The aim here is to find, among 14 crystals of space group P3m1, one with a mean nearest-neighbour distance of 2.555 Å to within 0.030 Å. Each candidate is calculated in turn using revTPSS in VASP. Each candidate's mean atomic mass is known in advance, as the following table shows.

```
candidate,mean atomic mass (u)
LuYO3,62
Ga2CS,46
MnZnTeSe,82
InBN2,38
Ga2PN,46
Ga2SbN,69
TaWMoAs3,114
HfTiMo2CN3,59
Ga2AsN,57
MgZnSe2,62
GaIn2P3,65
Si3C,24
In3AsP2,80
ScAl2N3,23
```

Earlier results for crystals of space group P3m1 show that those with a higher mean atomic mass mostly have a larger mean nearest-neighbour distance, which helps guide the choice here.

We begin with MgZnSe2, whose mean nearest-neighbour distance comes out as 2.485 Å. Since the result is below the target, the next candidate should have a higher mean atomic mass. We pick Ga2SbN (69 u), which gives 2.248 Å. Contrary to expectation, Ga2SbN takes us further from the target. The mean atomic mass is evidently not the whole story, and the search continues. Since the result is below the target, the next candidate should have a higher mean atomic mass. We pick MnZnTeSe (82 u), which gives 2.721 Å. A linear estimate through the two most recent results gives a mean atomic mass of about 77 u. Of the candidates still available, In3AsP2 lies nearest at 80 u, and its result is 2.575 Å. That settles it: this is the crystal the search set out to find.